Goal: the share of Si replaced by Sn that brings the lattice parameter b of SiSeS (P1) to 6.2954 Å, within 0.0300 Å. Each run is a calculation with PBEsol in GPAW. The setup allows runs at 0, 25, 50, 75 and 100 %, with no settings in between or beyond these.

The first run, at 75 %, gives 6.4211 Å. The value is too high, but one point does not show the direction. I try 25 % next, which gives 6.1308 Å.

The straight line through the two latest points crosses the target at roughly 53 %. At 50 %, the nearest setting, the value is 6.2932 Å. That is close enough to the target of 6.2954 Å, and the search stops after three runs.